Calculations with LAK in VASP are used to find the thickness of a hydrogen-capped film with (001) faces at which the minimum direct gap of Si (diamond) equals 1.902 eV within 0.080 eV. Geometries come from a prior relaxation with PBE. The available settings are 4.1, 9.6, 15 and 20.5 Å. No other setting can be run.

The search begins at 15 Å, with a result of 1.589 eV.

That lies below the target. To find the direction, a second run is made at 9.6 Å, and it gives 1.895 eV.

That result is within the tolerance, and the search stops after two runs.